**Finding a target density among crystals of space group Pm-3m that contain nitrogen**

This memo tracks a search through 11 crystals of space group Pm-3m that contain nitrogen for a density of 4.42 g/cm³, within 0.10 g/cm³. Each candidate is run separately with PBE in VASP.

Here is the known mean atomic mass for every candidate.

| candidate | mean atomic mass (u) |
|---|---|
| Zr3AlN4 | 44.59 |
| Si4N | 25.27 |
| Al4N3 | 21.42 |
| C3BrN | 25.99 |
| LuAl3N4 | 38.99 |
| B3N2 | 12.09 |
| Ta3BN3 | 85.10 |
| Zn3N4 | 36.02 |
| Zr3PN3 | 49.52 |
| Ga3N2 | 47.44 |
| Al3N2 | 21.79 |

Within crystals of space group Pm-3m that contain nitrogen, the density is mostly higher when the mean atomic mass is higher, based on earlier results. We lean on that here. The first candidate is Al3N2, and its density comes out at 2.87 g/cm³. The result is below target, so a higher mean atomic mass is called for. LuAl3N4 has 38.99 u and comes out at 6.36 g/cm³. The straight line through the two most recent results hits the target at about 29.43 u in mean atomic mass. Nearest remaining is C3BrN, at 25.99 u, giving 4.37 g/cm³. That matches the target of 4.42 g/cm³, and the search ends with this crystal.